### Finding the biaxial strain in the (0001) plane that gives AlN (wurtzite) a chosen in-plane stress

At what biaxial strain in the (0001) plane does the in-plane stress of AlN (wurtzite) come to -10.38 GPa, within 0.90 GPa? I answered this with PBE+D3(BJ) calculations in VASP. Only a fixed set of settings was available for the calculations, namely -2, -1, +1 and +2 %, so the answer has to be one of these.

The search began with a run at -1 %, giving -4.80 GPa.

It is known that more stretching needs more tensile stress. As the result up to this point was too high, this pointed towards -2 %, which gave -9.99 GPa. This is within the tolerance, so the search ended here.